For GeO2 (P3_221), the thickness of a film with (0001) faces that gives a band gap of 3.130 eV within 0.020 eV is determined with PBE, using Quantum ESPRESSO. The geometries used here were obtained from an earlier relaxation with LDA. The available settings are limited to 5.6, 7.5, 9.4 and 11.3 Å.

At 5.6 Å, a value of 2.214 eV is obtained in the first run. The first run was made at one end of the available settings, and its value was too low. Only settings on one side remain, so 9.4 Å was run next. It gave 3.118 eV. The target of 3.130 eV is thereby met within the tolerance. No further runs are needed.